The task is to find the pressure that brings the band gap of H11C19 (P2_1/c) to 1.150 eV, within 0.005 eV, with LDA calculations in VASP. Before these calculations, the structures were relaxed with r2SCAN+D3(BJ). Calculations are available only at 0, 0.5, 1 and 2 GPa.

The initial run at 1 GPa yields 1.195 eV. This is too high, and a single run does not show which way to go, so a second run is made at 0 GPa. It gives 1.251 eV. Drawn through the last two runs, a straight line meets the target at about 1.80 GPa. The next run is at 2 GPa, the nearest setting, and gives 1.151 eV. This falls within the tolerance, which concludes the search.